To see where the density of LaRhGe3 (I4mm) comes to 7.534 g/cm³ within 0.010 g/cm³, I varied the biaxial strain in the (001) plane and calculated each case with r2SCAN in VASP 6.6.1. I can't choose the setting freely. The runs can be done at -1, 0, +1 and +2 % and at no other values.

The first calculation was at 0 %. It came out at 7.697 g/cm³.

The value so far was too high. Since stretching a crystal usually lowers its density, I knew which side to go to, and the next run at +1 % gave 7.611 g/cm³.

A linear estimate from the two latest runs gives about +1.9 %. The nearest available setting is +2 %, and there the result was 7.529 g/cm³.

Close enough to the target, so I stopped here.